### Screening films that contain boron by surface energy

Calculations with r2SCAN+D3(BJ)-ATM in the unnamed plane-wave code search 8 films that contain boron for a surface energy of 2.3 J/m², within 0.1 J/m², one candidate at a time.

The table below collects the mean nearest-neighbour distance of every candidate, taken from earlier calculations.

| candidate | crystal structure | film | mean nearest-neighbour distance (Å) |
|---|---|---|---|
| AlB2(10-11) | P6/mmm | 10.2 Å | 1.8898 |
| Al3InBAs5(11-20) | R3m | 3.9 Å | 2.2924 |
| VB2(10-11) | P6/mmm | 11.7 Å | 1.8797 |
| BSbO4(110) | I4_1/amd | 8.9 Å | 1.5841 |
| BP(11-20) | R-3m | 6.4 Å | 1.7995 |
| Ru2B3(10-10) | P6_3/mmc | 5.0 Å | 1.9716 |
| Ga2BSbAs2(11-20) | P3m1 | 5.8 Å | 2.2671 |
| CuBSe2(110) | I-42d | 5.6 Å | 2.0835 |

Earlier results indicate that, within films that contain boron, the surface energy is mostly lower where the mean nearest-neighbour distance is larger. This trend guides the selection.

A calculation for AlB2(10-11), the first candidate, yields 1.8 J/m². That is too low, so the next candidate has a smaller mean nearest-neighbour distance: BP(11-20), at 1.7995 Å. It gives 2.3 J/m². This matches the target of 2.3 J/m², and the search stops after two runs.